The task is to find which of 15 crystals of space group P3m1 has an elastic constant C11 of 82 GPa, within 10 GPa. The elastic constant C11 is calculated for one candidate at a time with SevenNet-l3i5 in SevenNet. The candidates and their volume per atom, known from earlier calculations, are as follows.

```json
[
  {"candidate": "Be2Hg2SeS3", "volume per atom (Å³)": 21.1},
  {"candidate": "Si3GeSn2", "volume per atom (Å³)": 25.4},
  {"candidate": "InCoAu2Bi", "volume per atom (Å³)": 22.9},
  {"candidate": "AlCo2Ag2P", "volume per atom (Å³)": 14.7},
  {"candidate": "Al3CuIr", "volume per atom (Å³)": 15.4},
  {"candidate": "CdHg2PbSe4", "volume per atom (Å³)": 32.8},
  {"candidate": "TaGeSnC", "volume per atom (Å³)": 19.4},
  {"candidate": "CdPbTe2", "volume per atom (Å³)": 42.0},
  {"candidate": "TaNbN", "volume per atom (Å³)": 13.7},
  {"candidate": "BeCd5Se3S3", "volume per atom (Å³)": 26.1},
  {"candidate": "TaNbSi3C5", "volume per atom (Å³)": 12.0},
  {"candidate": "Zr2HfPb3O9", "volume per atom (Å³)": 15.1},
  {"candidate": "ZrGe3Sn4", "volume per atom (Å³)": 30.0},
  {"candidate": "Cu9AuSn2", "volume per atom (Å³)": 14.9},
  {"candidate": "ScAlN2", "volume per atom (Å³)": 12.6}
]
```

Within crystals of space group P3m1, earlier results associate a larger volume per atom mostly with a lower elastic constant C11, which guides the choice.

For the first candidate, TaNbSi3C5, the elastic constant C11 comes out as 313 GPa. Since the value exceeds the target, the search moves to a larger volume per atom and takes ZrGe3Sn4 (30.0 Å³). Its result is 63 GPa. A straight line through the last two results places the target at a volume per atom of about 28.6 Å³. Of the remaining candidates, BeCd5Se3S3 comes closest, at 26.1 Å³, and gives 7 GPa. Contrary to expectation from the volume per atom, the result for BeCd5Se3S3 is further from the target. The search proceeds with the remaining candidates. Since the value falls short of the target, the search moves to a smaller volume per atom and takes TaGeSnC (19.4 Å³). Its result is 111 GPa. The last two results, taken on a straight line, reach the target at a volume per atom of approximately 21.3 Å³. The candidate closest to this value is Be2Hg2SeS3 (21.1 Å³), for which the result is 77 GPa. This meets the target: Be2Hg2SeS3 gives 77 GPa, after five runs.